The question is at which strain along [111] under uniaxial stress the mean nearest-neighbour distance of CdS (zinc blende) reaches 2.5741 Å, within 0.0005 Å. Calculations with SevenNet-l3i5 in SevenNet 0.13.0 answer it. No settings other than -1, 0, +1 and +2 % were accessible to the calculations.

Starting at 0 %, the result is 2.5723 Å. The result is too low, and because stretching a crystal usually moves its atoms apart, the search moves to +1 %, where the value is 2.5743 Å.

This is close enough to the target, and two runs suffice. An interpolation between the runs places exactly 2.5741 Å at about +0.90 %.